The aim was to find which of 11 crystals of four elements had a mean nearest-neighbour distance of 2.39 Å, within 0.03 Å. The mean nearest-neighbour distance was calculated for one candidate at a time with PBEsol in Quantum ESPRESSO 7.5. The following table lists the mean atomic mass of each candidate, which was known before any calculation.

| candidate | mean atomic mass (u) |
|---|---|
| HfAlCoCu (Pmm2) | 82 |
| BaCaLi2H6 (Fm-3m) | 20 |
| Ti12In2SiSn (P-6m2) | 59 |
| HfTiMoC (P6_3mc) | 84 |
| InBPN (R3m) | 43 |
| Al2GaInP4 (Amm2) | 45 |
| NaCu3Ag2Cl6 (P31m) | 54 |
| AlGaIn2S6 (Cm) | 52 |
| BaLi4Se2I2 (P4/mmm) | 64 |
| Al2GaIn3Sb6 (P31m) | 100 |
| TiNbWN3 (P3m1) | 61 |

Candidates were chosen using a trend seen in earlier results for crystals of four elements, where a higher mean atomic mass mostly came with a larger mean nearest-neighbour distance.

The search started from BaCaLi2H6, which gave 2.05 Å.

The result was below the target, and the next candidate was chosen with a higher mean atomic mass. This was Al2GaInP4 (45 u), which gave 2.38 Å.

With this, the crystal matching 2.39 Å had been found, after two runs.